## Finding the pressure that gives TaInN2O (C2/m) a chosen mean nearest-neighbour distance

Using UPET with PET-OMat-S, runs at several values of the pressure are made until the mean nearest-neighbour distance of TaInN2O (C2/m) is within 0.0010 Å of 2.0628 Å. Runs are available only at the following settings: 0, 3, 6 and 12 GPa.

Starting at 3 GPa, the calculation gives 2.0670 Å. At this point the value is too high. We know that pressure usually brings the atoms closer together. Following that, the next choice is 12 GPa, and the result is 2.0459 Å. A linear estimate based on the last two runs suggests 4.8 GPa. Since 6 GPa is the nearest setting available, that is where the next run goes. It gives 2.0598 Å. Between 3 GPa and 6 GPa there is no available setting, and neither of them comes within the tolerance of the target. The target, 2.0628 Å, still lies between their two results. The closer of the pair is 6 GPa, at 2.0598 Å, and a straight-line estimate places the target at about 4.7 GPa.